A search was made for the biaxial strain in the (0001) plane that brought the minimum direct gap of Ba2H3NO6 (P-62m) to 4.79 eV, within 0.02 eV, using calculations with HSE06@PBE in GPAW 26.7.0. The crystal structures had been relaxed beforehand with PBEsol. The calculations were restricted to 0, +1.2, +2.4 and +3.6 %, and no other settings were available.

The first run, at +1.2 %, gave 4.59 eV.

This was lower than the target. A single result did not show in which direction to move, so the calculation was repeated at +2.4 %, which gave 4.69 eV.

The last two results, joined by a straight line, pointed to roughly +3.6 %. Since +3.6 % was the nearest available setting, the run was made there, giving 4.80 eV.

This value satisfied the tolerance set for the target, and the search finished after three runs in total.